### Tuning the mean nearest-neighbour distance of CdTe (zinc blende) by strain along [111] under uniaxial stress

Goal: find the strain along [111] under uniaxial stress at which the mean nearest-neighbour distance of CdTe (zinc blende) equals 2.8380 Å to within 0.0005 Å. Method: MACE-MPA-0+D3(BJ) calculations in MACE. For this question, the set of allowed settings is fixed: -1, -0.5, 0, +0.5 and +1 %.

Starting at 0 %, the calculation gives 2.8354 Å.

At this point the result is too low. It is known that stretching a crystal usually moves its atoms apart. Applying this, the next setting is +0.5 %, and the run gives 2.8366 Å.

A straight line through the last two runs reaches the target at about +1.08 %. The nearest available setting is +1 %, and it gives 2.8378 Å.

The value is close enough to the target of 2.8380 Å, so no further run is needed.